Question: at which thickness of a film with (10-10) faces does the mean nearest-neighbour distance of HfSi (NiAs type) reach 2.670 Å, within 0.001 Å? We answer this with PW91 calculations in SIESTA. The list of possible settings is fixed: 6.4, 9.6, 12.8 and 15.9 Å. Runs at other settings are not possible.

The first run, at 12.8 Å, gives 2.686 Å.

Too high so far. We do not yet know which way to move, so we test 6.4 Å. This gives 2.670 Å.

The result falls within the tolerance. The search is done, with two runs in total.